# Controlling the mean nearest-neighbour distance of BaSr2Ge3O9 (P4/mmm) with the biaxial strain in the (110) plane: a worked exercise

The mean nearest-neighbour distance of BaSr2Ge3O9 (P4/mmm) depends on the biaxial strain in the (110) plane. We look for the biaxial strain in the (110) plane at which it equals 2.107 Å, within 0.002 Å. All runs use r2SCAN in VASP. Runs are possible only at the settings 0, +1.5, +3 and +4.5 %.

At +1.5 %, the calculation gives 2.088 Å.
We have a value that is too low. It is known that stretching a crystal usually moves its atoms apart. That points the search toward +4.5 %. With +4.5 % we obtain 2.107 Å.
That is close enough to 2.107 Å. No further run is needed.